At which strain along [0001] under uniaxial stress does the density of GeC (P6_3/mmc) reach 4.43 g/cm³, within 0.01 g/cm³? To answer this, calculations with rev-vdW-DF2 in VASP 6.6.1 are run at several settings. The settings available for the runs are limited to -3.6, -2.4, -1.2 and 0 %.

We begin at -1.2 %, where the calculation yields 4.37 g/cm³. The result up to this point is too low. It is known that stretching a crystal usually lowers its density, so the setting has to be shifted accordingly, and with -3.6 % the calculation gives 4.48 g/cm³. A straight line through the last two runs reaches the target at about -2.5 %. The nearest available setting is -2.4 %, and there the result is 4.43 g/cm³. This meets the target of 4.43 g/cm³ within the tolerance, and so the search is finished.